# A survey of crystals of two elements in pursuit of a target density

One at a time, 8 crystals of two elements are examined with PBEsol in the unnamed plane-wave code to find a crystal whose density comes to 12.1 g/cm³, within 0.4 g/cm³. As a guide, the following table gives the mean atomic mass of each crystal, already known.

```
candidate    structure  mean atomic mass (u)
In9Pb               C2                 124.1
RuGe             P2_13                  86.8
Ti2Ta3          I4/mmm                 127.7
TiO2            P3_121                  26.6
CuO           wurtzite                  39.8
CeB6             Pm-3m                  29.3
Hf3Bi         P6_3/mmc                 186.1
AlN        zinc blende                  20.5
```

In crystals of two elements, as earlier calculations show, a higher mean atomic mass mostly coincides with a higher density. The search takes this tendency as its guide.

1. The first candidate is RuGe, whose density comes out as 10.2 g/cm³.
2. With the value below the target, In9Pb is chosen for its higher mean atomic mass of 124.1 u. Its result is 7.9 g/cm³.
3. With In9Pb, the value moved in the wrong direction, a reminder that the mean atomic mass is only a rough guide. The search proceeds. Since the value is too low, the next candidate should have a higher mean atomic mass. Hf3Bi, with 186.1 u, gives 14.2 g/cm³.
4. The last result lies above the target, which points to a crystal with a lower mean atomic mass. Ti2Ta3, at 127.7 u, produces 12.4 g/cm³.

That matches the target of 12.1 g/cm³, so this crystal is the one being looked for.